# Selecting from crystals that contain indium by volume per atom

Calculations with MACE-MPA-0+D3(BJ) in MACE 0.3.16 were made, one candidate at a time, to find which of 16 crystals that contain indium reached a volume per atom of 23.6 Å³, within 0.7 Å³. For all candidates, the mean atomic mass had already been established. It is listed below.

| candidate | structure | mean atomic mass (u) |
|---|---|---|
| In8As5P3 | P2 | 86.6 |
| AlGa3In2N6 | Cm | 45.8 |
| MgGaInO4 | R3m | 39.0 |
| Al3In2As3P2 | R3m | 59.7 |
| GaIn3Sb2As2 | P-4m2 | 100.9 |
| In3SbAsP | Imm2 | 95.4 |
| In4P3N | R3m | 70.8 |
| GaIn3As2P2 | Amm2 | 78.2 |
| Ga3InTeS3 | P3m1 | 68.5 |
| In3As2P | Cmc2_1 | 87.5 |
| ScGa2InO6 | P-3m1 | 39.5 |
| YScIn2N4 | P3m1 | 52.4 |
| AlGaIn2O6 | P-6m2 | 42.2 |
| Al2GaInS6 | R3 | 43.1 |
| ScInN2 | R-3m | 46.9 |
| Sc2InN3 | I4/mmm | 41.1 |

The choice was guided by earlier results for crystals that contain indium, in which a higher mean atomic mass mostly went with a larger volume per atom.

The first candidate was YScIn2N4, whose volume per atom came out as 15.7 Å³. This was too low, so a crystal with a higher mean atomic mass was tried next: GaIn3As2P2, with a mean atomic mass of 78.2 u. It gave 25.8 Å³. A straight line through the last two results placed the target at a mean atomic mass of about 72.6 u. Of the remaining candidates, In4P3N came nearest, with 70.8 u, and gave 23.1 Å³. It was thus the crystal the search had aimed at, and no further candidates were examined.